This section describes a search: at which strain along [11-20] under uniaxial stress does the volume per atom of Ti2Nb3CrN6 (P3m1) come to 9.699 Å³, within 0.007 Å³? The calculations were done with PBEsol, using VASP. We can run the calculation at -2, -1, 0, +1 and +2 %, and at no other setting.

A first run at −1 % yields 9.715 Å³.

The result so far is too high, and stretching a crystal usually gives it more volume. On that basis the search continues with −2 %, which returns 9.679 Å³. Between the neighbouring settings −2 % and −1 % the result crosses the target of 9.699 Å³, but neither run is within the tolerance. We therefore report the closer one, −1 %, with 9.715 Å³. A straight line through the two results suggests the target lies at about −1.4 %.